Which of these 10 crystals of space group C2/m has a Fermi velocity of 2.79 ×10⁵ m/s, within 0.20 ×10⁵ m/s? I answered this with PBEsol calculations in the unnamed code, one candidate after another.

Below is the volume per atom of each candidate, taken from earlier calculations.

```
candidate,volume per atom (Å³)
CoNi2Ru,11.2
Al2CoRh,12.9
FeNi,10.8
TiAl,15.9
InSn,26.1
V2GeC,11.8
Al2CuRh,13.5
NiPd,12.6
IrRu,13.7
CoNi2Rh,11.4
```

For crystals of space group C2/m, earlier results suggest that the Fermi velocity is mostly higher when the volume per atom is larger. I pick the next candidate with this in mind.

I start with Al2CoRh, which gives 3.69 ×10⁵ m/s. That is too high, so I take a crystal with a smaller volume per atom: V2GeC, with 11.8 Å³. It gives 3.19 ×10⁵ m/s. Drawing a straight line through the two most recent results, the target corresponds to a volume per atom of roughly 10.9 Å³. Of the candidates left, FeNi (10.8 Å³) is nearest, and its result is 2.65 ×10⁵ m/s. This is the crystal I was looking for.